Take BP (zinc blende). We change its share of B replaced by Al until the transverse speed of sound is 4.82 km/s, within 0.10 km/s. The calculations are PBEsol, done in GPAW. The catch is that runs exist for 0, 25, 50, 75 and 100 % and for nothing in between.

First try: 50 %. That gives 5.31 km/s. The result is too high. We need a second point to see the trend. At 25 % we get 6.05 km/s.

The last two runs define a straight line. That line reaches the target around 67 %. So we go to 75 %, which gives 4.82 km/s. This meets the target 4.82 km/s within the tolerance. No more runs are needed.